# Target effective hole mass among crystals of three elements

Among 8 crystals of three elements, we search for one with an effective hole mass of 0.13 mₑ, within 0.03 mₑ. Candidates are calculated one at a time with rSCAN in VASP 6.6.1. The crystal structures were relaxed beforehand with r2SCAN+D3(BJ). The minimum direct gap of each candidate is known from earlier calculations:

```
candidate,minimum direct gap (eV)
Hf3Se5S (R3),1.6
Sb6Te7Se2 (C2/m),0.3
MgSn5O6 (Pm),2.1
Bi6Te7Se2 (C2/m),0.7
Hf2TiS6 (C2/m),0.8
Sb4Se3S3 (P2_1/m),1.2
Sc6Te7Se2 (C2/m),1.5
Hf2SnS6 (C2/m),1.7
```

In crystals of three elements, earlier results link a larger minimum direct gap mostly to a larger effective hole mass. This trend guides which candidate comes next.

The effective hole mass of Hf2TiS6, the first candidate, comes out as 0.69 mₑ. Too high, so we move to a smaller minimum direct gap: Sb6Te7Se2, with 0.3 eV, gives 0.11 mₑ. With the target of 0.13 mₑ met within tolerance, this crystal ends the search. In total, two runs were made.